The aim is to find the strain along [010] under uniaxial stress at which the minimum direct gap of As2Se3 (C2/m) reaches 0.64 eV, to within 0.01 eV. This is determined from calculations with PBEsol+D3(BJ) in GPAW 26.7.0. The crystal structures were relaxed beforehand with HSE06+D3. Results can only be obtained for -2, -1, 0, +1 and +2 %.

The first run, at +2 %, gives 0.51 eV. With the first result too low at an end of the range, only one side of the settings was left to try. Setting +1 % came next and yielded 0.54 eV. A straight line through the last two runs reaches the target at about -2.3 %. The nearest available setting is -2 %, which gives 0.64 eV. This meets the target within the tolerance, so the search is complete after three runs.